### Selecting among crystals of space group P-3m1 a crystal with a chosen isotopically pure lattice thermal conductivity at 300 K

In this example we ask which of 12 crystals of space group P-3m1 has an isotopically pure lattice thermal conductivity at 300 K of 14.0 W/(m K), within 0.5 W/(m K). The isotopically pure lattice thermal conductivity at 300 K is calculated for one candidate at a time, using PBEsol in VASP.

We start from earlier calculations, which provide the transverse speed of sound of each candidate. The following table summarizes them.

\begin{tabular}{lr}
\hline
candidate & transverse speed of sound (km/s) \\
\hline
CaMg2Bi2 & 2.050 \\
MgPb2Se3 & 1.989 \\
SrZn2N2 & 3.659 \\
MgZn2O3 & 3.705 \\
Y2SO2 & 3.730 \\
CaZn2P2 & 3.413 \\
Al2GaN3 & 6.041 \\
BaMg2Bi2 & 1.932 \\
Lu2InN3 & 3.192 \\
CaMg2N2 & 5.109 \\
SrMg2Bi2 & 2.003 \\
Sc2Ga3InN6 & 4.009 \\
\hline
\end{tabular}

Earlier results for crystals of space group P-3m1 show that those with a higher transverse speed of sound mostly have a higher isotopically pure lattice thermal conductivity at 300 K. We use this trend to guide our choice. To begin with, we calculate Al2GaN3 and find an isotopically pure lattice thermal conductivity at 300 K of 19.8 W/(m K). Because this is too high, the next run is for CaMg2N2, a crystal with a lower transverse speed of sound (5.109 km/s). It yields 13.7 W/(m K). This is the crystal we were looking for, and the search ends here after two runs.